I searched 12 crystals of two elements for one with an elastic constant C11 of 170 GPa, allowing 10 GPa either way. The elastic constant C11 of each candidate came from a separate PET-OMat-S calculation in UPET 0.3.1.

We already have the volume per atom of each candidate from previous calculations. They are:

| candidate | structure | volume per atom (Å³) |
|---|---|---|
| LaY | R-3m | 34.5 |
| FePt | CsCl type | 14.2 |
| NiRu | P4/mmm | 12.3 |
| CoGe | CsCl type | 12.5 |
| CoRh | NiAs type | 12.7 |
| ZrPt | CsCl type | 18.9 |
| Al3Co2 | P-3m1 | 13.7 |
| AlCd3 | P-6m2 | 21.5 |
| Ge3C | P-3m1 | 18.0 |
| ZnTe | rock salt | 24.2 |
| V8Pt | I4/mmm | 13.6 |
| RuS2 | Pa-3 | 15.0 |

For crystals of two elements, earlier results suggest a trend: the volume per atom and the elastic constant C11 tend to move in opposite directions, so those with a larger volume per atom mostly have a lower elastic constant C11. This guides which one to pick. For the first run I took NiRu, and the result is 356 GPa. That is too high, so the next candidate should have a larger volume per atom: ZnTe, with a volume per atom of 24.2 Å³. It gives 104 GPa. From a linear estimate based on the last two results, a volume per atom of about 21.1 Å³ is needed. Among the remaining crystals AlCd3, at 21.5 Å³, is nearest to that. It gives 72 GPa. The rule of thumb did not hold for AlCd3, whose value moved away from the target. The volume per atom is only part of the picture, and the search goes on. Since the value falls short, the next candidate is RuS2, whose volume per atom of 15.0 Å³ is smaller. The result is 390 GPa. A linear estimate from the last two runs gives a volume per atom of roughly 19.5 Å³. The nearest crystal still available is ZrPt (18.9 Å³), with a result of 163 GPa. This crystal is the answer, since its result is within the tolerance of the target.